Which pressure yields the wanted density in SiGeO4 (P-6m2)

Which pressure gives SiGeO4 (P-6m2) a density of 2.49 g/cm³? A deviation of up to 0.01 g/cm³ is accepted. The density is calculated with rigid-ion Morse in LAMMPS 22 Jul 2025. Calculations can be done for 0, 2, 4 and 8 GPa and for no other setting.

The first setting tried is 0 GPa. It yields 2.42 g/cm³. The value so far is too low. Since pressure raises the density, the next setting is 2 GPa. It gives 2.46 g/cm³. By a linear estimate, the target lies at about 3.5 GPa. The closest available setting is 4 GPa, and it gives 2.49 g/cm³. Close enough to the target of 2.49 g/cm³. The search ends after three runs.